# Searching crystals that contain sulfur for a target volume per atom

This search goes through 14 crystals that contain sulfur looking for a volume per atom of 21.963 Å³ within 0.600 Å³. The volume per atom of each candidate comes from a separate r2SCAN calculation in the unnamed plane-wave code. To guide the choice, here is the known mean atomic mass of each candidate.

```
candidate   structure  mean atomic mass (u)
InPS4             I-4                    46
Na4SeSO8         F222                    24
Li8SeS3O16         P1                    17
CsCSN            Pnma                    48
FeRuS4           P2/m                    48
Ag4SO           P-43m                    80
SrAg2S2      I4_1/amd                    73
Ba2HfTiS6       Fm-3m                    69
Ge4Se7S            C2                    73
MgZn3SeS3         R3m                    49
RbLaS2           R-3m                    72
Zn3Se2S          P3m1                    64
Sc2TeS2          Immm                    56
ZnPbS2          P-4m2                    84
```

In earlier results for crystals that contain sulfur, the volume per atom was mostly larger where the mean atomic mass was higher. We use that to pick the next candidate.

The first candidate is ZnPbS2, and its volume per atom comes out at 26.428 Å³.

The result is above the target. Next is Ba2HfTiS6, whose mean atomic mass is lower at 69 u, and it comes out at 23.608 Å³.

We need to come down, so we try Zn3Se2S, whose mean atomic mass of 64 u is lower. The calculation gives 21.680 Å³.

The result lies within the tolerance, which makes this crystal the answer.